Calculations with VASP at the PBEsol level are used to find the strain along [0001] under uniaxial stress at which ScInN2 (R-3m) has a mean nearest-neighbour distance of 2.258 Å ± 0.001 Å. No runs are provided outside the set -2.25, -1.5, -0.75 and 0 %.

Starting value: 2.264 Å at 0 %. −0.75 % is chosen next. The value so far is too high, and stretching a crystal usually moves its atoms apart. The run with −0.75 % gives 2.261 Å. A straight line through the last two runs reaches the target at about −1.50 %. The nearest available setting is −1.5 %, which gives 2.258 Å. The result matches 2.258 Å within the tolerance. The search ends after three runs.